Sought is a crystal among 14 crystals that contain magnesium whose band gap lies within 0.200 eV of 2.438 eV. Calculations use PBE in VASP, one candidate after another.

From earlier calculations, the candidates have the mean nearest-neighbour distances shown in the table.

```json
[
  {"candidate": "Mg2TeSe", "structure": "P-4m2", "mean nearest-neighbour distance (Å)": 2.67},
  {"candidate": "CaMgHN", "structure": "I-4m2", "mean nearest-neighbour distance (Å)": 2.26},
  {"candidate": "MgFeO2", "structure": "P4/mmm", "mean nearest-neighbour distance (Å)": 2.01},
  {"candidate": "CaMg2AsN", "structure": "C2/m", "mean nearest-neighbour distance (Å)": 2.26},
  {"candidate": "MgHfO3", "structure": "C2/m", "mean nearest-neighbour distance (Å)": 1.97},
  {"candidate": "Sr3Mg3N4", "structure": "P2/m", "mean nearest-neighbour distance (Å)": 2.21},
  {"candidate": "Mg2Zn2AgAu", "structure": "P-6m2", "mean nearest-neighbour distance (Å)": 2.73},
  {"candidate": "Mg2ZrSiO6", "structure": "R3", "mean nearest-neighbour distance (Å)": 1.89},
  {"candidate": "Mg3In3SiGe", "structure": "P1", "mean nearest-neighbour distance (Å)": 2.81},
  {"candidate": "Mg4CdO5", "structure": "R-3m", "mean nearest-neighbour distance (Å)": 2.16},
  {"candidate": "Mg2ZnS3", "structure": "P3m1", "mean nearest-neighbour distance (Å)": 2.41},
  {"candidate": "MgCd2MoO6", "structure": "I4/m", "mean nearest-neighbour distance (Å)": 2.02},
  {"candidate": "MgAl4CdO8", "structure": "F-43m", "mean nearest-neighbour distance (Å)": 1.96},
  {"candidate": "MgCu2N2", "structure": "P-3m1", "mean nearest-neighbour distance (Å)": 2.03}
]
```

For crystals that contain magnesium, earlier results suggest that a larger mean nearest-neighbour distance mostly comes with a smaller band gap. The candidates are picked with this in mind. Starting with Mg2ZrSiO6, the result is 4.650 eV. To bring the value down, CaMgHN is taken next, since its mean nearest-neighbour distance is larger (2.26 Å). The result is 1.354 eV. From the last two results, a linear estimate points to a mean nearest-neighbour distance of about 2.14 Å. Of the remaining crystals, Mg4CdO5, at 2.16 Å, is nearest. It gives 2.297 eV. This is the crystal that was looked for, so the search ends here.